We wish to determine the biaxial strain in the (0001) plane for which NbN (NiAs type) has a mean nearest-neighbour distance of 2.2219 Å, allowing a tolerance of 0.0010 Å. Each trial is a calculation with PBE, carried out in CP2K. The search is restricted to the settings at which runs can be performed, namely -0.8, 0, +0.8 and +1.6 %.

The first run, at −0.8 %, gives 2.2080 Å.

We know from physics that stretching a crystal usually moves its atoms apart. With the present value too low, the appropriate next setting is +0.8 %, and the calculation there gives 2.2225 Å. The result therefore meets the target within the tolerance. In total, two runs were needed.